Target: a mean nearest-neighbour distance of 1.820 Å ± 0.002 Å for MgNiH2 (P4/mmm), by adjusting the biaxial strain in the (001) plane. Calculations: PBE, CP2K 2026.2. Only the settings 0, +1, +2 and +3 % are available for runs.

The search begins at 0 %, with a result of 1.808 Å. The current result is too low, and stretching a crystal usually moves its atoms apart. The search therefore moves to +1 % and obtains 1.820 Å. That is close enough to the target of 1.820 Å, and no further runs are needed.